Which of 9 crystals that contain niobium has a degree of spin polarisation near the Fermi level of 36.71 %, within 1.00 %? We calculate the degree of spin polarisation near the Fermi level one candidate at a time with LDA in GPAW. Before these calculations, the crystal structures were relaxed with PBEsol. The table below lists the mean atomic mass of each candidate, which is already known.

```
candidate            mean atomic mass (u)
Nb3Co3SiGe2 (P-62m)                    70
Nb2FePt3 (R-3m)                       138
NbCrCN (R3m)                           43
NbCo2Pt (P4/mmm)                      101
Nb2CrCN2 (Imm2)                        46
NbMnSi (P-62m)                         59
TaNbCrN3 (Imm2)                        61
NbCrWN3 (Imm2)                         62
TiNb2O6 (P-3m1)                        37
```

Earlier results for crystals that contain niobium show that those with a higher mean atomic mass mostly have a lower degree of spin polarisation near the Fermi level. This guides the choice of candidates. First up is Nb2CrCN2: 4.53 %. The value lies below the target. Next is TiNb2O6, whose mean atomic mass of 37 u is lower, and it gives 65.44 %. The linear estimate from the last two results is a mean atomic mass of about 41 u. NbCrCN, with 43 u, is nearest among those left and gives 37.33 %. The search is therefore over: this crystal meets 36.71 %.